Matching a required effective electron mass within crystals that contain tellurium

The task is to find, among 9 crystals that contain tellurium, one whose effective electron mass equals 0.115 mₑ within 0.010 mₑ. Each candidate is calculated in turn with CP2K at the LDA level. In the following table, the minimum direct gap known from earlier calculations is shown for each candidate.

```
candidate          minimum direct gap (eV)
KYTe2 (R-3m)                          2.01
Mg2ZnCd2Te5 (R3m)                     1.04
ZnGa2Te4 (I-4)                        1.13
Cd6Te2SeS3 (Pmm2)                     0.39
Sb2Te3 (Pnma)                         0.42
As2Te2S (R-3m)                        0.59
Zn6Te2SeS3 (Pmm2)                     1.07
Zn5HgTe6 (Cm)                         0.96
Pb4TeSeS2 (P3m1)                      1.06
```

Earlier results for crystals that contain tellurium show that a larger minimum direct gap mostly goes with a larger effective electron mass. This is used to guide the choice of candidates.

The search is begun with Cd6Te2SeS3, for which 0.052 mₑ is obtained.

Too low a value calls for a larger minimum direct gap, and As2Te2S, with 0.59 eV, is calculated next, yielding 0.086 mₑ.

Since the result is too low, a larger minimum direct gap is required. The candidate Zn5HgTe6 (0.96 eV) gives 0.069 mₑ.

Contrary to the rule of thumb, the result for Zn5HgTe6 moved away from the target. The minimum direct gap is therefore not a sufficient guide, and the search is continued. As the value lies below the target, Zn6Te2SeS3 is selected, having a larger minimum direct gap of 1.07 eV. It gives 0.116 mₑ.

This crystal is accordingly taken as the one that was looked for, and no further crystals are examined.